Determination of the shear strain between [010] and [001] that yields a target mean nearest-neighbour distance in In2Sb2As3P (Pmm2)

At which shear strain between [010] and [001] does the mean nearest-neighbour distance of In2Sb2As3P (Pmm2) attain 2.6949 Å, within a tolerance of 0.0020 Å? This question is addressed by PBEsol calculations in VASP. Runs could be performed exclusively at 0, +1.12, +2.25 and +3.38 %, and no intermediate settings were considered.

A first calculation is made at 0 %, giving 2.7276 Å. A result that is too high at the outermost setting leaves only one direction open. The subsequent run therefore used +2.25 %, for which the value was 2.7061 Å. A linear estimate from the last two runs gives about +3.4 %. The nearest setting that can be used is +3.38 %, yielding 2.6944 Å. The result agrees with the target of 2.6949 Å within the tolerance, which concludes the search.

A summary of all runs, arranged in the order in which they were made, is provided below.

```
strain (%)  mean nearest-neighbour distance (Å)
0                                        2.7276
2.25                                     2.7061
3.38                                     2.6944
```